## Biaxial strain in the (001) plane and the minimum direct gap of K2Se (antifluorite)

At which biaxial strain in the (001) plane does the minimum direct gap of K2Se (antifluorite) come to 2.59 eV, within 0.01 eV? The question is addressed by calculations with r2SCAN, carried out in GPAW. Because the runs were restricted to 0, +1.2, +2.4 and +3.6 %, intermediate settings are not considered here.

A first calculation is made at 0 % and gives 2.71 eV. Because the opening run at the extreme end of the range already produced a value above the target, the search could move in one direction only. At +1.2 % the result was 2.65 eV. From a straight line through the latest two points, the target is expected at about +2.4 %. The next run therefore uses +2.4 %, the closest available setting, and yields 2.59 eV. This lies within the tolerance, and the search ends.